This search goes through 13 crystals that contain scandium looking for a band gap of 0.898 eV (tolerance 0.200 eV). Each candidate is calculated on its own, using PBE in SIESTA.

From earlier calculations we already know the mean nearest-neighbour distance for every candidate. Here they are:

| candidate | structure | mean nearest-neighbour distance (Å) |
|---|---|---|
| YScAl2N4 | P2/m | 2.16 |
| ScGaO3 | R-3 | 2.00 |
| YSc2InN4 | Pmm2 | 2.28 |
| SrSc2SnO6 | R32 | 2.06 |
| Sc3AlN4 | C2/m | 2.18 |
| ScZn2Al3O8 | R-3m | 1.96 |
| Sc4N3F3 | C2 | 2.08 |
| ScAlGaIn3N6 | Cm | 2.03 |
| Sc2Si2O7 | C2/m | 1.73 |
| ScIr3 | Cu3Au type | 2.79 |
| ScAuC2 | P4/nmm | 1.83 |
| Sc5GaN6 | C2/m | 2.22 |
| Sr2ScBiO6 | Imm2 | 2.21 |

The choice is guided by earlier results for crystals that contain scandium, where a larger mean nearest-neighbour distance mostly came with a smaller band gap.

We started with ScZn2Al3O8. Its band gap comes out at 3.523 eV. Too high, so we chose YSc2InN4, with a larger mean nearest-neighbour distance of 2.28 Å. It gives 0.717 eV. That matches 0.898 eV within the tolerance, so this is our crystal.